Using LDA in CP2K 2026.2, we look for the biaxial strain in the (0001) plane that brings the strain normal to the plane of ZrSiC2 (P3m1) to 1.2 %, within 0.1 %. Calculations are available at -2, -1, +1 and +2 % and at no other settings.

A first calculation at −1 % yields 0.6 %.

We know that a crystal that is stretched in a plane usually gets thinner across it. With the current value too low, this points to −2 % as the next setting, which gives 1.2 %.

This meets the tolerance, and the search finishes.